Which of 8 crystals of space group P-43m that contain antimony has a formation energy of 0.55 eV/atom, within 0.04 eV/atom? We calculate the formation energy with PBEsol in VASP 6.6.1, one candidate at a time.

For each candidate, the mean nearest-neighbour distance is available from earlier calculations:

<table>
<tr><th>candidate</th><th>mean nearest-neighbour distance (Å)</th></tr>
<tr><td>Ti4CoIr3Sb4</td><td>2.57</td></tr>
<tr><td>Ga4Sb3As</td><td>2.55</td></tr>
<tr><td>Hf4CoIr3Sb4</td><td>2.65</td></tr>
<tr><td>In4Sb3N</td><td>2.46</td></tr>
<tr><td>Zr4CoIr3Sb4</td><td>2.66</td></tr>
<tr><td>Nb4Fe4Sb3As</td><td>2.51</td></tr>
<tr><td>InB3Sb4</td><td>2.39</td></tr>
<tr><td>Sc4NiPd3Sb4</td><td>2.66</td></tr>
</table>

We can use a trend from earlier results for crystals of space group P-43m that contain antimony: those with a larger mean nearest-neighbour distance mostly show a lower formation energy.

The search begins with Ti4CoIr3Sb4, for which the formation energy is -0.78 eV/atom.

The result is too low. Going to a smaller mean nearest-neighbour distance leads us to InB3Sb4 (mean nearest-neighbour distance 2.39 Å), with a result of 0.53 eV/atom.

With this result inside the tolerance, the search stops here, after two runs.